Which of 8 crystals of space group P3m1 that contain nitrogen has a formation energy of −1.4081 eV/atom, to within 0.0600 eV/atom? We calculate the formation energy one candidate at a time with LDA in Quantum ESPRESSO 7.5.

The volume per atom of each candidate is known from previous calculations and is given in the table.

| candidate | volume per atom (Å³) |
|---|---|
| HfMoN | 13.190 |
| MgSnN2 | 13.662 |
| HfTiTaN3 | 10.183 |
| MgSiN2 | 10.575 |
| Ga3AsPN | 17.372 |
| Al3BN4 | 9.187 |
| Zr5Hf3N8 | 11.406 |
| MgGeN2 | 11.645 |

For crystals of space group P3m1 that contain nitrogen, earlier results suggest that the volume per atom and the formation energy tend to rise together. That helps in choosing which candidate to try. The search begins with MgGeN2. Its calculated formation energy is −0.6712 eV/atom. Too high, so we pick a smaller volume per atom. For Al3BN4, with 9.187 Å³, we get −1.4404 eV/atom. So this is the crystal that matches the target of −1.4081 eV/atom, and the search ends.